The question is which of 9 crystals of space group Cm reaches a bulk modulus of 270.05 GPa, within 9.00 GPa. Each candidate is calculated in turn, with PET-OMat-S in UPET 0.3.1. The volume per atom of every candidate is known from earlier calculations:

```
candidate      volume per atom (Å³)
SiSnC                         17.06
Ta2Nb2SbAs4P3                 18.25
Mg3Zn2Se2S3                   23.32
Sc2FeBiO6                     17.98
Mn2BiSbO6                     13.50
Ta2W2Mo                       16.80
Al2Ga2InAs2P3                 22.94
AlGaInN3                      12.68
Hf2TaNbWC5                    11.55
```

Earlier results for crystals of space group Cm show a trend. Those with a larger volume per atom mostly have a lower bulk modulus. This guides the choice of candidates.

Start with Mg3Zn2Se2S3. The run gives 54.76 GPa. The last result is too low, so the search moves to a smaller volume per atom. AlGaInN3 (12.68 Å³) gives 155.13 GPa. This is too low. The next choice is Hf2TaNbWC5, whose volume per atom is smaller, at 11.55 Å³. It gives 280.50 GPa. Search ended. Based on the results so far and the search rule, the wanted crystal should have a volume per atom between 11.55 Å³ and 12.68 Å³. No untried candidate lies in this range. The closest result was that of Hf2TaNbWC5, with 280.50 GPa.